In this example, the question is which of 13 crystals that contain magnesium has a minimum direct gap of 7.998 eV, within 0.200 eV. We calculate the minimum direct gap for one candidate at a time, using r2SCAN in the unnamed code.

The table below collects the formation energy for all candidates, known from earlier calculations.

| candidate | structure | formation energy (eV/atom) |
|---|---|---|
| Mg2Zn3Te3Se2 | R3m | -0.871 |
| MgZrO3 | R-3 | -3.367 |
| MgGeSb2 | Pna2_1 | -0.130 |
| MgSiSe3 | R-3 | -0.708 |
| NaMgF3 | Cmcm | -3.484 |
| MgGeSb2 | I-42d | -0.137 |
| MgZn4CdO6 | Cm | -1.746 |
| MgPb2SeS2 | P-3m1 | -0.940 |
| MgZnSi2O6 | R3 | -2.671 |
| Mg2AlCuSe4 | I-42m | -1.095 |
| Mg2TeSe | I-42d | -1.252 |
| MgZn3Cd2O6 | P31m | -1.659 |
| Mg2ZnCdTe4 | Pm | -0.798 |

Here a trend helps: among crystals that contain magnesium, a higher formation energy mostly goes with a smaller minimum direct gap, according to earlier results. This guides which candidate to try next.

To start, we calculate MgSiSe3 and obtain 1.402 eV. This is too low, so a crystal with a lower formation energy is taken next: NaMgF3, with -3.484 eV/atom. It gives 7.914 eV. This crystal matches the target, which ends the search after two runs.